**How the strain along the line at right angles to a shortest lattice vector under uniaxial stress can bring ZrSe2 (single layer) to a wanted minimum direct gap**

In this section I look for the strain along the line at right angles to a shortest lattice vector under uniaxial stress that brings the minimum direct gap of ZrSe2 (single layer) to 0.860 eV, within 0.020 eV, with calculations done in FLEUR at the WC level. The geometries were not relaxed as part of these calculations, but had been relaxed beforehand with PBEsol. Only the settings 0, +1.5, +3 and +6 % were available for the runs.

A first run was made at 0 % and gave 1.064 eV. Run one used an end setting and came out too high. That leaves settings on one side only. Next is +3 %, which gives 0.865 eV. This is close enough to the target of 0.860 eV, so the search ended after two runs.